Matching a required Young's modulus within a set of crystals that contain antimony

The question considered is which of 13 crystals that contain antimony reaches a Young's modulus of 94.0 GPa, with a tolerance of 6.0 GPa. The Young's modulus is computed candidate by candidate, with PBE in CP2K. Each candidate's mean nearest-neighbour distance has already been calculated. The values are given in the table below.

```
candidate     structure  mean nearest-neighbour distance (Å)
Al3Sb2As           Imm2                               2.5626
Bi5Sb3              R3m                               3.0387
AgSbS2              R3m                               2.5968
PbSbAsO6           P312                               1.9929
B3SbAsP            P3m1                               2.0612
YPtSb      half-Heusler                               2.8720
AlB2SbP2           P3m1                               2.1398
Li6BiSb            R-3m                               2.8596
InSbAsN            P3m1                               2.3813
InBSbP              R3m                               2.2133
In4SbAs2P         I-42m                               2.6584
LaAgBiSb         P4/nmm                               3.1110
CdSb2            Pna2_1                               2.8537
```

Earlier results for crystals that contain antimony show that those with a larger mean nearest-neighbour distance mostly have a lower Young's modulus. This guides the choice of the next candidate. The first candidate is AlB2SbP2, with a Young's modulus of 181.0 GPa. The value is above the target. Next comes a crystal with a larger mean nearest-neighbour distance: AgSbS2, at 2.5968 Å. Its result is 41.5 GPa. A linear estimate from the last two results places the target near a mean nearest-neighbour distance of 2.4248 Å. The closest remaining candidate is InSbAsN, at 2.3813 Å, which yields 51.6 GPa. Since the result is below target, InBSbP is chosen for its smaller mean nearest-neighbour distance of 2.2133 Å. It gives 109.0 GPa. The search closes here without a result. According to the results collected and the rule used to guide the search, a crystal meeting the aim would have a mean nearest-neighbour distance from 2.2133 Å to 2.3813 Å, and no untried candidate lies in this range. The closest approach, 109.0 GPa, belongs to InBSbP.